The task is to locate the biaxial strain in the (0001) plane at which SiC (wurtzite) reaches a density of 3.29 g/cm³, with a tolerance of 0.01 g/cm³. Calculations were done with PBE in Quantum ESPRESSO 7.5. Only the following settings can be checked: -2, -1, 0, +1 and +2 %.

Starting at 0 % yields 3.17 g/cm³. At this stage the value is too low. Given that stretching a crystal usually lowers its density, -1 % is the setting to try. It returns 3.23 g/cm³. Drawing a straight line through the last two results puts the target near -2.0 %. At -2 %, the nearest setting available, the result is 3.29 g/cm³. The result meets the target (3.29 g/cm³) within tolerance. Search complete.

All runs described above are listed below in the order they were made.

```
strain (%)  density (g/cm³)
0                      3.17
-1                     3.23
-2                     3.29
```